Using VASP with PBEsol, we vary the biaxial strain in the (001) plane for Ti2NbN3 (I4/mmm) until its volume per atom comes to 9.542 Å³, within 0.030 Å³. Only the settings -1.2, 0, +1.2 and +2.4 % can be computed, and the search is restricted to them.

The first run, at 0 %, gives 9.746 Å³. The current result is too high, and stretching a crystal usually gives it more volume. The search accordingly continues with -1.2 % and obtains 9.557 Å³. With this, the target is met and the search is complete.